The target is a minimum direct gap of 0.923 eV for InP (zinc blende), with a tolerance of 0.020 eV. We vary the biaxial strain in the (111) plane and compute each setting with G0W0@PBEsol in VASP. We first relax all structures with PBEsol and then run the calculations on them. The setup permits runs at -1.5, -0.75, 0, +0.75 and +1.5 %. No intermediate or further settings enter the calculation.

The first run, at 0 %, gives 1.164 eV.
We are above the target and do not yet know the direction, so we probe +1.5 %. The result is 0.913 eV.
The value falls within the tolerance. We stop the search.
Interpolating between the runs, we place exactly 0.923 eV at about +1.440 %.